Finding a target minimum direct gap among crystals that contain barium

Among 16 crystals that contain barium, we look for one whose minimum direct gap equals 0.6 eV within 0.1 eV. GPAW 26.7.0 calculates the minimum direct gap at the LDA level for one candidate at a time.

The following table gives the formation energy of the candidates, taken from earlier calculations.

```
candidate,formation energy (eV/atom)
BaSrFeH6 (F-43m),-0.65
Ba3Pb2 (P4_32_12),-0.66
BaSrHf2O6 (Amm2),-3.70
Ba2TaSbO6 (Fm-3m),-2.84
BaCO3 (R32),-2.47
Ba2HfTiO6 (P4/mmm),-3.59
BaTiO3 (Amm2),-3.48
BaCaTi2O6 (P4/mmm),-3.47
Ba2Si2SnO8 (P4bm),-2.92
Ba2ZrTiO6 (Fm-3m),-3.59
BaSrTe2O6 (Pm),-2.24
BaClF (P4/nmm),-3.51
BaCO3 (C2/m),-2.52
BaMg2Sb2 (P-3m1),-0.81
BaAu2Se4 (I4_1/a),-0.59
Ba2TaAsO6 (Fm-3m),-2.82
```

For crystals that contain barium, earlier results link a higher formation energy to a smaller minimum direct gap in most cases, and the search follows this trend. Starting with BaTiO3, we obtain 2.2 eV. Too high. The next choice is BaSrTe2O6, with a higher formation energy of -2.24 eV/atom, and it returns 1.9 eV. Above target. Next comes BaMg2Sb2, with a higher formation energy (-0.81 eV/atom), and the result is 1.5 eV. The result exceeds the target. We move to a higher formation energy and take BaAu2Se4 (-0.59 eV/atom), which yields 0.5 eV. This crystal meets the target of 0.6 eV, so the search ends after four runs.